## Finding the wanted density among crystals that contain nitrogen

You want to know which of 11 crystals that contain nitrogen comes to a density of 7.72 g/cm³, give or take 0.40 g/cm³. I work through them one at a time with PBE in Quantum ESPRESSO.

I start from the known mean atomic mass of the candidates, listed here.

| candidate | structure | mean atomic mass (u) |
|---|---|---|
| Zr5TiN6 | P-3m1 | 49 |
| InN | WC type | 64 |
| ZrNb2N3 | P-62m | 53 |
| B2PN | P3m1 | 17 |
| Ti5C2N3 | R-3m | 31 |
| Hf4WN5 | I4/mmm | 97 |
| Mg3ZnSi4N8 | R-3m | 23 |
| Zr2SN | P4/mmm | 57 |
| MgCuN | half-Heusler | 34 |
| La2Y2N3F3 | Pm | 55 |
| Ta2CN | Pmm2 | 97 |

I let earlier results for crystals that contain nitrogen guide the choice. In those, the density is mostly higher where the mean atomic mass is higher.

I start with Ta2CN, which gives 14.35 g/cm³.

The value is too high. Next is Zr5TiN6, with a lower mean atomic mass of 49 u, and it gives 6.95 g/cm³.

The result falls short, so a crystal with a higher mean atomic mass comes next. For La2Y2N3F3 (55 u) I get 5.33 g/cm³.

Against the rule of thumb, La2Y2N3F3 takes me further from the target. Clearly more than the mean atomic mass matters. Since the result lies below the target, I pick InN, whose mean atomic mass is higher at 64 u. It gives 7.86 g/cm³.

It falls within the tolerance, so this crystal is the one, found after four runs.